At which biaxial strain in the (001) plane does the strain normal to the plane of Zr3HfO8 (Pm) come to 1.25 %, within 0.20 %? We answer this with MACE-MPA-0+D3(BJ) calculations in MACE 0.3.16. Calculations are available only at -2.4, -1.2, +1.2 and +2.4 %.

At +1.2 %, the first calculation yields -1.20 %. The value so far is too low. Since a crystal that is stretched in a plane usually gets thinner across it, the next run used -2.4 %, which gave 2.30 %. From the last two runs, a linear estimate puts the target at about -1.3 %. The closest available setting is -1.2 %, which gives 1.16 %. This result lies within the tolerance, which ends the search after three runs.

For reference, the table gives all runs in the sequence in which they were performed.

| strain (%) | normal strain (%) |
|---|---|
| 1.2 | -1.20 |
| -2.4 | 2.30 |
| -1.2 | 1.16 |